### Searching crystals of space group Cm for a wanted volume per atom

I looked for a volume per atom of 12.9 Å³, within 0.6 Å³, among 11 crystals of space group Cm. Each candidate was calculated in turn, using MACE-MPA-0 in MACE 0.3.16.

These are the known mean atomic masses of the candidates:

| candidate | mean atomic mass (u) |
|---|---|
| MnZn5O6 | 40 |
| MnCd5Te4Se2 | 107 |
| GePb3C2 | 120 |
| ZnHg3Se2S2 | 111 |
| Ta4Nb2C3 | 105 |
| TaNb3As4 | 95 |
| Hg2SeS | 128 |
| Al2Ga2InAsP4 | 51 |
| Al4CoPd4 | 66 |
| Si4Ge2Sn3C5 | 48 |
| TaW3Si5 | 97 |

For crystals of space group Cm, earlier results show a clear trend. A higher mean atomic mass usually means a larger volume per atom. So I picked candidates with that in mind.

1. I started with ZnHg3Se2S2, which gave 27.2 Å³.
2. The value was too high, so the next candidate needed a lower mean atomic mass. Si4Ge2Sn3C5 has 48 u. Its result was 15.7 Å³.
3. Too high. Next was MnZn5O6, with a lower mean atomic mass of 40 u. The result was 12.7 Å³.

That matches 12.9 Å³ within the tolerance. This is the one. It took three runs.